This entry tracks a search over biaxial strain in the (001) plane for Sr2SnO4 (I4/mmm). The target is a band gap of 2.72 eV within 0.01 eV, and each run uses PBEsol in GPAW. Available settings for the runs: -0.5, 0, +0.5 and +1 %, and no others.

A first run is made at 0 % and gives 2.83 eV. The value lies above the target. Since one run cannot tell which direction helps, a second is made at -0.5 %, with 2.89 eV. A straight line through the last two runs reaches the target near +0.92 %. The nearest available setting is +1 %, which gives 2.72 eV. That is within tolerance, so the search stops here.